### Locating the wanted shear modulus among crystals that contain potassium

The search covers 12 crystals that contain potassium and looks for a shear modulus of 79 GPa within 3 GPa. Each candidate is calculated in turn with MACE-MPA-0 in MACE. The mean nearest-neighbour distance of every candidate is known from earlier calculations and is listed below.

```
candidate           mean nearest-neighbour distance (Å)
K3Ba2NaSn2O8 (P1)                                 2.305
KLaCrO4 (I4mm)                                    2.100
KLaSn2O6 (Fm-3m)                                  2.216
KRu2BiO6 (P4/mmm)                                 2.135
K4AgAuBi2 (C2/m)                                  3.227
K3Ta2NbO9 (P4/mmm)                                2.184
KNaH2 (P4/mmm)                                    2.648
KLiTa2O6 (Pmm2)                                   2.036
KAg2PS4 (I-42m)                                   2.341
KHf2BiO6 (Amm2)                                   2.147
K3PCl6 (Fm-3m)                                    2.753
KTlAg6Se4 (Cm)                                    2.771
```

In earlier results on crystals that contain potassium, mean nearest-neighbour distances and shear moduli mostly move in opposite directions, a larger mean nearest-neighbour distance going with a lower shear modulus. The search relies on this.

Run 1: K3PCl6, giving 5 GPa.

Since the value is too low, the next candidate is KLaCrO4, whose mean nearest-neighbour distance is smaller (2.100 Å). Result: 34 GPa.

To raise the result, KLiTa2O6 is tried, with a smaller mean nearest-neighbour distance of 2.036 Å. It gives 78 GPa.

This is the crystal being looked for. The search ends after three runs.